Worked solution: a target formation energy among crystals of four elements

Question: which of these 16 crystals of four elements reaches a formation energy of -2.953 eV/atom, within 0.090 eV/atom? I answer it by calculating candidates one by one with PBE in ABINIT. Here is the mean nearest-neighbour distance of each candidate as known from earlier calculations.

| candidate | structure | mean nearest-neighbour distance (Å) |
|---|---|---|
| K4LiGaF8 | C2/m | 2.173 |
| Ba2SrSn3O9 | P4/mmm | 2.246 |
| K2TaNbO6 | P4mm | 2.114 |
| HfTiSi2O8 | I-4m2 | 1.707 |
| YGa3B4O12 | R32 | 1.516 |
| BaZr2SnO6 | Amm2 | 2.146 |
| TaBi2SbO8 | Immm | 2.049 |
| Li3Al2GaO6 | P31m | 1.796 |
| Ba2SnPbO6 | Fm-3m | 2.275 |
| Ca2Li2AsP | Pmm2 | 2.657 |
| MgHgTeSe | R3m | 2.721 |
| CaTi2PbO6 | I4mm | 1.975 |
| Ga6SbAs2P3 | P3m1 | 2.438 |
| LuAl2GaO6 | R3 | 1.934 |
| AlGaAsP | I2_12_12_1 | 2.418 |
| Cs2SnH6O6 | R-3 | 1.320 |

Among crystals of four elements, a larger mean nearest-neighbour distance has mostly gone with a higher formation energy in earlier results, and this guides my choice.

I begin with BaZr2SnO6 and get a formation energy of -2.825 eV/atom. To bring the value down I need a smaller mean nearest-neighbour distance, so I calculate K2TaNbO6 (2.114 Å) and find -2.578 eV/atom. This is against the rule of thumb: K2TaNbO6 lies further from the target. Other factors besides the mean nearest-neighbour distance matter, so I keep searching. To bring the value down I need a smaller mean nearest-neighbour distance, so I calculate CaTi2PbO6 (1.975 Å) and find -2.696 eV/atom. I draw a straight line through the last two results. It meets the target at a mean nearest-neighbour distance near 1.672 Å, so I take HfTiSi2O8, with 1.707 Å, and get -2.936 eV/atom. With this I have found the crystal for the target of -2.953 eV/atom after four runs.